# Which of the crystals that contain scandium reaches a target minimum direct gap

Calculations with PBE, run in SIESTA, are made one candidate at a time to find which of 14 crystals that contain scandium reaches a minimum direct gap of 1.9 eV, within 0.1 eV. The table lists the formation energy of each candidate, taken from earlier calculations.

```
candidate           formation energy (eV/atom)
Sc3In2N5 (I4/mmm)                      -1.1902
Na2LiScCl6 (Fm-3m)                     -2.0127
LuScTa2O8 (I-4)                        -3.2407
LaYSc2O6 (R32)                         -3.5725
ScInSi2O7 (C2)                         -2.6455
KSc2TaO6 (P4mm)                        -2.9558
Sc3AlO6 (R3)                           -3.4077
Sc4N3F3 (C2)                           -2.6298
ScN (P6_3/mmc)                         -2.0792
ScAl2InN4 (P3m1)                       -1.1395
Li2YScS4 (C2/m)                        -1.9285
Sc4AlIn2N7 (R3m)                       -1.3185
ScInCdO4 (R3m)                         -2.1204
ScBN2 (P-4m2)                          -0.9150
```

Earlier results indicate that, for crystals that contain scandium, the minimum direct gap is mostly smaller where the formation energy is higher. The choice of candidates follows this pattern. The first candidate is Sc3In2N5, and its minimum direct gap comes out as 0.4 eV. Since the value is too low, we turn to ScN, with a lower formation energy of -2.0792 eV/atom. The result is 1.1 eV. A linear estimate from the last two results places the target near a formation energy of -3.0952 eV/atom. The closest remaining candidate is KSc2TaO6 (-2.9558 eV/atom), which yields 1.9 eV. That matches the target of 1.9 eV, so this is the crystal that was sought.